## Search for the biaxial strain in the (001) plane that yields a specified band gap in ZrHfO4 (Pc)

The biaxial strain in the (001) plane at which the band gap of ZrHfO4 (Pc) reaches 3.849 eV, within 0.008 eV, is determined from calculations with PBEsol in the unnamed code. The set of settings for which runs are possible is limited to -1, -0.5, 0, +0.5 and +1 %.

At +0.5 %, a value of 3.889 eV is obtained.

As the value is too high and one run gives no indication of the direction to take, the calculation is repeated at -0.5 %, yielding 3.967 eV.

A straight line through the last two results reaches the target at about +1.01 %. The nearest available setting, +1 %, gives 3.848 eV.

The target value, 3.849 eV, is thus reached within the tolerance, and the search was stopped.